Runs with PBE in ABINIT were used to locate the biaxial strain in the (100) plane at which the minimum direct gap of AlIn2N3 (Cmc2_1) equals 1.00 eV to within 0.01 eV. Calculations can only be done at -2.4, -1.6, -0.8 and 0 %.

Starting at 0 %, the result is 0.90 eV. The opening run was at the limit of the settings and gave too low a value. All other settings are therefore on the same side, and -1.6 % came next. It returned 0.98 eV. The direction was right, but the step was too small. Going further to -2.4 % gives 1.00 eV. That meets the target within the tolerance, and the search ends there.